**Volume per atom of Sr2ZrO4 (I4/mmm) as a function of strain along [001] under uniaxial stress**

The aim is to find the strain along [001] under uniaxial stress at which the volume per atom of Sr2ZrO4 (I4/mmm) reaches 15.67 Å³, within 0.01 Å³. This is determined with rigid-ion Morse calculations in LAMMPS 22 Jul 2025. Runs are available at -2.4, -1.6, -0.8 and 0 % and at no intermediate or further settings.

The first run, at 0 %, gives 15.84 Å³. So far the result is too high. From physics, stretching a crystal usually gives it more volume. Accordingly, -0.8 % was run next, and it gave 15.75 Å³. The straight line through the two most recent results crosses the target at about -1.51 %. At -1.6 %, the nearest setting available, the result is 15.67 Å³. This is sufficiently close to the target of 15.67 Å³, so the search ends after three runs.